### Screening films with (001) faces for a chosen net spin moment per atom

Which of 8 films with (001) faces has a net spin moment per atom of 1.20 μB, within 0.03 μB? The net spin moment per atom is calculated with PBEsol+SOC in VASP 6.6.1, one candidate at a time. The structures were relaxed beforehand with PBEsol. The density of states near the Fermi level of the candidates, taken from earlier calculations, is listed below.

| candidate | crystal structure | film | DOS within 0.2 eV of the Fermi level (states/eV per atom) |
|---|---|---|---|
| TiNbCo(001) | – | 10 Å, Nb at the surface | 1.34 |
| Co4Ni(001) | C2/m | 10.5 Å | 1.28 |
| Al3Fe4(001) | – | 10 Å, Al at the surface | 0.72 |
| Ti2Co(001) | – | 10 Å, Ti at the surface | 1.39 |
| YMnS2(001) | – | 11 Å, Mn at the surface | 0.41 |
| TiVCo(001) | – | 10 Å, V at the surface | 1.47 |
| ZrTiCo(001) | – | 10 Å, Zr at the surface | 1.13 |
| AlFe4Si2(001) | – | 10 Å, Si at the surface | 0.59 |

Among films with (001) faces, a higher density of states near the Fermi level mostly goes with lower values of net spin moment per atom, according to earlier results. The search uses this.

For TiNbCo(001), the first candidate, the net spin moment per atom is 0.41 μB. Too low. Moving to a lower density of states near the Fermi level, the next candidate is Al3Fe4(001) (0.72 states/eV per atom), which yields 1.11 μB. Through the last two results, a straight line meets the target near a density of states near the Fermi level of 0.64 states/eV per atom. AlFe4Si2(001), with 0.59 states/eV per atom, is closest of those left and gives 1.21 μB. That meets the target of 1.20 μB, and the search stops after three runs.